# Finding the biaxial strain in the (0001) plane that gives IrPbAsP (P3m1) the right mean nearest-neighbour distance

At what biaxial strain in the (0001) plane does IrPbAsP (P3m1) arrive at a mean nearest-neighbour distance of 2.4066 Å, give or take 0.0010 Å? The search below answers this with r2SCAN calculations in VASP 6.6.1. Runs are available at -2, -1, 0, +1 and +2 % and at no other settings.

To begin with, a run at 0 % gives 2.4177 Å.
So far the result is too high. Physics offers a guide here: stretching a crystal usually moves its atoms apart. Following that hint, the next run uses -1 % and yields 2.4111 Å.
Fitting a straight line to the last two points puts the target near -1.7 %. At -2 %, the nearest setting available, the result is 2.4064 Å.
That is within the tolerance, so the search ends there, after three runs.